Finding the biaxial strain in the (001) plane at which AlNi (CsCl type) reaches a target maximum zone-centre phonon frequency without LO shift

At which biaxial strain in the (001) plane does the maximum zone-centre phonon frequency without LO shift of AlNi (CsCl type) come to 308.9 cm⁻¹, within 0.8 cm⁻¹? This was determined from PBEsol calculations in Quantum ESPRESSO 7.5. Only the settings -1.5, -0.75, 0, +0.75 and +1.5 % are accessible in the present set of runs.

At 0 %, the initial calculation yields 304.5 cm⁻¹. A second run at +1.5 %, made because the first value was too low and the direction not yet known, yields 296.1 cm⁻¹. A straight line through the last two runs reaches the target at about -0.79 %. The nearest available setting, -0.75 %, gives 309.0 cm⁻¹. Since this result is within the tolerance, no further runs were needed. In total, the search took three runs.